The task was to find the biaxial strain in the (0001) plane at which the volume per atom of FeCoNi2 (R-3m) reached 10.424 Å³, within 0.010 Å³. This was answered with calculations using PBEsol in Quantum ESPRESSO 7.5. Runs were limited to -1.5, -1, -0.5 and 0 %, and the answer was sought among these settings only.

The first run, at 0 %, gave 10.579 Å³. The result was too high, and it is known that stretching a crystal usually gives it more volume. The search therefore moved to -1 %, which gave 10.423 Å³. This was within the tolerance, and the search ended there. From interpolation between the runs, the setting for exactly 10.424 Å³ was estimated at about -0.994 %.